# Which of the crystals of four elements has the wanted band gap

Sought is a crystal among 16 crystals of four elements whose band gap lies within 0.2 eV of 2.8 eV. Calculations use RPBE in GPAW 26.7.0, one candidate after another. The crystal structures were relaxed beforehand with another method, PBEsol.

Known in advance is the mean atomic mass of every candidate:

```
candidate   structure  mean atomic mass (u)
CoNiPdPt         Pmmm                 104.8
ZrHfSi2O8       I-4m2                  37.8
AlGaInN3         P3m1                  42.3
Sr2TiMnTe6      P-3m1                 104.4
Sr2TiBr2N2     I4/mmm                  58.7
BaTi2PbO6        P4mm                  53.6
Sr2TiI2N2      I4/mmm                  72.1
Zr2HfTiO8        Immm                  44.7
YNbSi2O8        I-4m2                  30.5
HfFe2PbO6         R32                  59.3
MnCu2SnS4       I-42m                  53.6
LiLaSn2O6       I-42m                  47.9
CrWMoO9          P2/m                  39.6
HfSi2GeO8        P3m1                  36.3
CsCNO            Pnma                  43.7
VPdSiGe            Pm                  64.5
```

Guide for the choice: in earlier results for crystals of four elements, the band gap is mostly smaller where the mean atomic mass is higher.

Candidate one, CrWMoO9, has a band gap of 0.0 eV.

The result lies below the target, so YNbSi2O8, whose mean atomic mass is lower at 30.5 u, is tried. It gives 2.8 eV.

YNbSi2O8 meets the target with 2.8 eV, after two runs.